A crystal with the wanted electron affinity among films with (010) faces

The task is to find, among 9 films with (010) faces, one whose electron affinity is 4.818 eV, within 0.050 eV. I calculate candidates one by one with PBE in GPAW. Here is the mean nearest-neighbour distance for each candidate, as known from earlier calculations.

| candidate | crystal structure | film | mean nearest-neighbour distance (Å) |
|---|---|---|---|
| Cu2SnS3(010) | Cc | 11.6 Å | 2.32 |
| Cd2SnO4(010) | Pbam | 15.2 Å | 2.13 |
| GaInS3(010) | Cm | 7.6 Å | 2.34 |
| Ga3InAs4(010) | Cm | 4.1 Å | 2.46 |
| Zn3CdHg2Se6(010) | Cm | 12.7 Å | 2.50 |
| Pb5TeS4(010) | C2/m | 8.6 Å | 2.78 |
| Zn2CdSe2S(010) | Cm | 6.1 Å | 2.39 |
| GaCuAsCl(010) | Cc | 11.8 Å | 2.32 |
| GeSe2(010) | Fdd2 | 10.1 Å | 2.40 |

For films with (010) faces, earlier results show the electron affinity mostly falling as the mean nearest-neighbour distance rises. I use this to pick the next candidate.

The first candidate is Ga3InAs4(010), with an electron affinity of 3.642 eV.

Too low, so I move to a smaller mean nearest-neighbour distance. Cd2SnO4(010) has 2.13 Å and comes out at 5.370 eV.

Since the result lies above the target, I pick Cu2SnS3(010), whose mean nearest-neighbour distance is larger at 2.32 Å. It gives 4.842 eV.

It falls within the tolerance, so this crystal is the one, found after three runs.